Selection from crystals that contain nitrogen by density

The aim is to find, among 9 crystals that contain nitrogen, one with a density of 5.822 g/cm³, within 0.100 g/cm³. Candidates are calculated one by one with PBE+D3 in CP2K. The table below lists the mean atomic mass already known for each candidate.

```
candidate	structure	mean atomic mass (u)
Al4PN3	R3m	22.6
AlInAsN	Pmm2	57.7
Al2GaInN4	I-4	36.8
Ga2InSbN2	P3m1	67.3
AlGa5PN5	P3m1	39.7
Cu4HN	P-43m	44.9
Ga4In2As3N3	Cm	64.6
Al2SbP2N	I-4m2	41.9
Al2InP2N	I-4m2	40.8
```

In earlier results for crystals that contain nitrogen, the density is mostly higher when the mean atomic mass is higher. This is used to choose the next candidate. Run 1 is Al2SbP2N. Its density is 3.778 g/cm³. To bring the value up, Ga4In2As3N3 is taken next, with a higher mean atomic mass of 64.6 u. It gives 5.833 g/cm³. This is the crystal sought, and the search ends.